Which of 11 crystals of space group Pc has a formation energy of -2.063 eV/atom, within 0.100 eV/atom, was determined by calculating the formation energy of the candidates one by one with PBE in VASP.

For each candidate, the mean nearest-neighbour distance obtained in earlier calculations is summarized in the table below.

| candidate | mean nearest-neighbour distance (Å) |
|---|---|
| TiWO4 | 2.014 |
| AlGa2InAs2N2 | 2.119 |
| ScTaO4 | 2.002 |
| TiVO4 | 1.853 |
| ReMoN2O2 | 2.017 |
| HfVS4 | 2.413 |
| ScIn3O6 | 2.139 |
| Zn3Cd3Te2Se2S2 | 2.496 |
| TaNbSbAs | 2.680 |
| Ta2PN2Cl | 2.223 |
| ZrTiS4 | 2.456 |

Among crystals of space group Pc, a larger mean nearest-neighbour distance has been found in earlier results to go mostly with a higher formation energy, and the selection was guided accordingly.

The search was started with TiWO4, giving -2.326 eV/atom. A crystal with a larger mean nearest-neighbour distance was required, since the result was too low. For ScIn3O6, with 2.139 Å, the calculation yielded -2.012 eV/atom. With this value, the crystal sought was found, and no further candidates were examined.